# Search for the biaxial strain in the (100) plane that gives ErNi2Si2 (I4/mmm) a target volume per atom

At which biaxial strain in the (100) plane does ErNi2Si2 (I4/mmm) have a volume per atom of 15.02 Å³? A deviation of up to 0.02 Å³ is accepted. The search uses CHGNet 0.3.0 calculations run in the chgnet package. No runs can be made at settings other than -1.5, 0, +1.5 and +3 %.

A first run at +1.5 % gives 14.86 Å³. The current value is too low. It is known that stretching a crystal usually gives it more volume. The next setting is chosen on that basis. The run uses +3 %. It gives 15.01 Å³. This matches the target of 15.02 Å³ closely enough. The search ends.